### The longitudinal speed of sound of crystals of four elements: picking a crystal that meets a target

Here is a search problem. Which of these 13 crystals of four elements has a longitudinal speed of sound of 6.4 km/s to within 0.2 km/s? We answer it with Quantum ESPRESSO 7.5 at the PBEsol level, one candidate after another. From earlier calculations we already know the volume per atom of every candidate:

```
candidate            volume per atom (Å³)
Nb4Fe4SbAs3 (P-43m)                 15.47
AlB2PN2 (I-4m2)                      9.31
MgCdHgSe3 (P3m1)                    27.75
Ga2In2AsP3 (Amm2)                   23.27
ScGaCu2O4 (R-3m)                    11.72
MgZrAlIr (F-43m)                    16.32
ScAlIn2N4 (R3m)                     11.12
CsRbPtI6 (F-43m)                    38.98
Cd6Te3Se2S (P3m1)                   30.62
CsKSiF6 (F-43m)                     17.41
YSc2AlN4 (Cm)                       11.40
Ba2ZrTiO6 (P4mm)                    13.75
LiHgAs3O6 (R3)                      19.00
```

Earlier results for crystals of four elements show that those with a larger volume per atom mostly have a lower longitudinal speed of sound. We use this to guide the choice. First up is Ga2In2AsP3, with a result of 5.1 km/s. This is too low, so a crystal with a smaller volume per atom is chosen next: LiHgAs3O6, with a volume per atom of 19.00 Å³. It gives 3.0 km/s. The value for LiHgAs3O6 went the wrong way. This shows that the volume per atom is only a rough guide. Being below the target, the result points to a smaller volume per atom. For AlB2PN2 (volume per atom 9.31 Å³), the calculation gave 11.7 km/s. A straight line through the last two results puts the target at a volume per atom of about 15.21 Å³. Of the remaining candidates, Nb4Fe4SbAs3 comes nearest (15.47 Å³), and it gives 6.3 km/s. This crystal fits the target, and the search is done.